The strain along [001] under uniaxial stress at which the minimum direct gap of YSc2InN4 (I-4m2) reaches 0.60 eV, within 0.01 eV, was determined by calculations with PBEsol in VASP 6.6.1. Only -3, -2, -1 and 0 % are available as settings for these runs.

At 0 %, the first run gave 0.67 eV. Since the first run already used an extreme setting and its value came out too high, the search could only continue in one direction. The next run was made at -1 %, which gave 0.65 eV.

From a straight line through the last two runs, the target is expected at about -3.5 %. The closest available setting is -3 %, and it gave 0.54 eV. A linear estimate from the last two runs puts the target at about -1.9 %, so the nearest setting available, -2 %, was used next. It gave 0.60 eV. With this result the target of 0.60 eV is reached within the tolerance, and the search was ended after four runs.